### The share of Cl replaced by H at which NaCl (rock salt) reaches a given Debye temperature

The task here is to find the share of Cl replaced by H at which the Debye temperature of NaCl (rock salt) comes to 408.94 K, within 9.00 K. We answer it by calculation with PET-OMAD-S in UPET 0.3.1. We are restricted to the settings 0, 25, 75 and 100 %, since these are the only ones for which calculations can be run.

The first run, at 0 %, gives 311.13 K. Because the opening run used a setting at the end of the range and fell short, every remaining candidate lies on a single side of it. We take 75 % next and obtain 413.07 K. The target of 408.94 K is thus met within the tolerance, and the search ends. An interpolation between the runs places the exact value of 408.94 K at about 72.0 %.